This section finds the pressure that gives Al2AsP (R3m) a minimum direct gap of 2.096 eV, within 0.004 eV. All runs used LDA as implemented in GPAW 26.7.0. Only 0, 1.5, 3 and 6 GPa are available as settings for the runs.

We started at 0 GPa. This gives 2.118 eV. Since the first run used an extreme setting and came out too high, the search could only continue in one direction. 3 GPa was next and gave 2.073 eV. A straight line through the last two runs reaches the target at about 1.5 GPa. The nearest available setting is 1.5 GPa, which gives 2.095 eV. The search stops here, since the result matches 2.096 eV within the tolerance.

We list the runs in the table below. They appear in the order in which they were made.

| pressure (GPa) | minimum direct gap (eV) |
|---|---|
| 0 | 2.118 |
| 3 | 2.073 |
| 1.5 | 2.095 |